The biaxial strain in the (10-10) plane at which LiNbO2 (P6_3/mmc) reaches the target mean nearest-neighbour distance

For LiNbO2 (P6_3/mmc), the mean nearest-neighbour distance is to be brought to 2.082 Å, within 0.002 Å, by varying the biaxial strain in the (10-10) plane. Calculations with SOGGA in VASP 6.6.1 supply the values. Results can be obtained at -2, -1, 0, +1 and +2 %, but not at intermediate settings.

Run one is made at 0 % and gives 2.103 Å. So far the result is too high. It is known that stretching a crystal usually moves its atoms apart. The search therefore moves to -2 %, which gives 2.061 Å. The last two runs, joined by a straight line, meet the target near -1.0 %. Of the available settings, -1 % is closest. It gives 2.082 Å. With the target at 2.082 Å, the result falls within the tolerance. The search therefore stops.